### Determination of the pressure at which Rb3Na2Br5 (I4/mmm) attains a target volume per atom

The pressure at which the volume per atom of Rb3Na2Br5 (I4/mmm) reaches 31.2 Å³, within 0.5 Å³, was sought by calculations at the SevenNet-l3i5 level with SevenNet. Runs are available at 0, 2, 4, 6 and 8 GPa only.

At 0 GPa, a value of 37.8 Å³ was obtained in the first run. A value that is too high has been obtained up to this point. Since pressure lowers the volume per atom, the setting 4 GPa is selected next, and the result is 31.2 Å³. The target of 31.2 Å³ is thus met within the tolerance, and the search is ended after two runs.